# Reaching a wanted band gap in Si2N2O (Cmc2_1): a scan of the share of Si replaced by Ge

Using r2SCAN in the unnamed code, we search for the share of Si replaced by Ge that gives Si2N2O (Cmc2_1) a band gap of 4.5 eV, within 0.1 eV. The choice is limited to 0, 25, 50, 75 and 100 %, because runs were possible only at these settings.

Starting at 0 % gives a value of 5.6 eV.

With the first run at the limit of the range and its value too high, only the settings on the far side were left to try. 25 % came next and gave 4.9 eV.

The last two runs give a linear estimate of about 39 %. The nearest setting to this is 50 %, where the result is 4.5 eV.

The difference from the target is within the tolerance, and the search was complete after three runs.